### Search among crystals that contain selenium for a target maximum zone-centre phonon frequency without LO shift

Among 11 crystals that contain selenium, one with a maximum zone-centre phonon frequency without LO shift of 198.9 cm⁻¹ (tolerance 6.0 cm⁻¹) is sought. Each candidate is calculated in turn at the PBEsol level in VASP. Values of mean nearest-neighbour distance for each candidate, from earlier calculations, are listed below.

```
candidate,mean nearest-neighbour distance (Å)
Ge3SeS2 (I4/mmm),2.653
Hg3SeS2 (P3m1),2.566
Ba2HfTiSe6 (Fm-3m),2.727
HgCdSe2 (R3m),2.646
AlInCu2Se4 (P-3m1),2.340
Na2ZnSe2 (Ibam),2.640
CaLuScTe2Se2 (P2/m),2.777
BaHgSe2 (R-3m),2.639
AlAgSe2 (I-42d),2.455
LiZnPSe4 (I-4),2.299
NaAsSe2 (R3m),2.773
```

Earlier results show that maximum zone-centre phonon frequencies without LO shift of crystals that contain selenium mostly fall as their mean nearest-neighbour distances rise. The choice of candidates follows this.

1. Starting with AlInCu2Se4, the result is 350.8 cm⁻¹.
2. Since the value is above the target, Ge3SeS2 is chosen next for its larger mean nearest-neighbour distance of 2.653 Å. It yields 195.5 cm⁻¹.

This is the required crystal. The search is complete after two runs.